We want a crystal with a surface energy of 3.34 J/m², give or take 0.08 J/m², from a set of 9 films with (100) faces that contain tungsten. Each candidate gets its own PET-MAD-S 1.6 calculation in UPET 0.3.1.

From earlier calculations, we already know the mean nearest-neighbour distance of every candidate. The table lists them.

| candidate | crystal structure | film | mean nearest-neighbour distance (Å) |
|---|---|---|---|
| TiWO4(100) | Pmma | 5.9 Å | 1.8645 |
| WO3(100) | P4/ncc | 10.5 Å | 1.7742 |
| VWMoSi6(100) | Fmm2 | 6.7 Å | 2.5128 |
| TaNbVWO8(100) | Imm2 | 10.0 Å | 1.9062 |
| Ta2WMo2(100) | C2/m | 13.1 Å | 2.6602 |
| NbWSi4(100) | C2/m | 4.0 Å | 2.5072 |
| TiW2(100) | C2/m | 11.8 Å | 2.6578 |
| NbW2(100) | I4/mmm | 8.0 Å | 2.6621 |
| WSiGe(100) | I4mm | 6.6 Å | 2.5747 |

We can use a trend seen before in films with (100) faces that contain tungsten: a larger mean nearest-neighbour distance mostly comes with a higher surface energy. It points to the next candidate.

Candidate one is NbWSi4(100), which gives 1.93 J/m².

The result is too low. We move to NbW2(100), whose mean nearest-neighbour distance is larger at 2.6621 Å, and get 3.57 J/m².

The linear estimate is a mean nearest-neighbour distance of about 2.6404 Å. TiW2(100), whose mean nearest-neighbour distance is 2.6578 Å, comes nearest and gives 3.32 J/m².

That does it. TiW2(100) gives 3.32 J/m², close enough to 3.34 J/m².